## Finding a crystal with a chosen mean nearest-neighbour distance among crystals that contain copper

The question is which of 12 crystals that contain copper has a mean nearest-neighbour distance of 1.971 Å, within 0.030 Å. The mean nearest-neighbour distance is calculated for one candidate at a time with SevenNet-l3i5 in SevenNet. The candidates and their known mean atomic masses are listed below.

| candidate | mean atomic mass (u) |
|---|---|
| Cu3Au7 (C2) | 157 |
| Al2CuAgO4 (P-6m2) | 36 |
| AlGaCu2O4 (C2/m) | 36 |
| LaCdCuAu (F-43m) | 128 |
| Al2Cu (I4/mmm) | 39 |
| Li2CuO2 (Immm) | 22 |
| CoCu (WC type) | 61 |
| CuAgIrRu (P4mm) | 116 |
| Zn4Cu2AuRh (Pmmm) | 86 |
| CuSO4 (F-43m) | 27 |
| Al5Co2Cu3 (P4/mmm) | 44 |
| ZnGaCu2 (P4/mmm) | 66 |

Among crystals that contain copper, a higher mean atomic mass mostly goes with a larger mean nearest-neighbour distance. This rule comes from earlier results. It is used to pick the next candidate. The calculation for CoCu comes first. Its mean nearest-neighbour distance is 2.502 Å. The value is too high. The search moves to a lower mean atomic mass. For Li2CuO2, with 22 u, the result is 1.966 Å. The crystal matches the target within the tolerance. No further candidates are needed.